Selection among crystals of three elements by transverse speed of sound

A crystal is sought among 11 crystals of three elements whose transverse speed of sound lies within 0.090 km/s of 4.306 km/s. The candidates are calculated in turn with MACE-MPA-0, run in MACE. The table below gives the mean nearest-neighbour distance of every candidate, taken from earlier calculations.

```
candidate  structure  mean nearest-neighbour distance (Å)
Ag4SO          P-43m                               2.1482
Sc3PbB         Pm-3m                               2.5375
TiTaN2          Imm2                               2.1702
TiCo2Mo         Cmmm                               2.6209
VSiC2           P3m1                               1.9082
MnNi6Pt       P4/mmm                               2.5326
MgAs2O6         Cmmm                               1.8361
TaNb7P8         Fmm2                               2.5129
TiAl3O6           R3                               1.8852
V4ZnC3      P6_3/mmc                               2.1222
Nb2CoIr       P4/mmm                               2.7180
```

For crystals of three elements, earlier results suggest that a larger mean nearest-neighbour distance usually comes with a lower transverse speed of sound, so the choice follows that trend.

The search begins with TaNb7P8, and the result is 3.976 km/s.

The last value is too low. Choosing a smaller mean nearest-neighbour distance leads to Ag4SO, with a mean nearest-neighbour distance of 2.1482 Å, which gives 0.939 km/s.

The rule of thumb fails for Ag4SO, whose result moved away from the target. The mean nearest-neighbour distance is a guide, not a complete description, and further candidates are needed. A candidate with a smaller mean nearest-neighbour distance should bring the value up. The next one is TiAl3O6, whose mean nearest-neighbour distance is 1.8852 Å, and it gives 5.218 km/s.

Linear estimate from the last two results: the target should lie at a mean nearest-neighbour distance near 1.9413 Å. The closest remaining candidate is VSiC2, with 1.9082 Å. Its result is 4.351 km/s.

Its result lies within the tolerance, so this is the crystal that was looked for.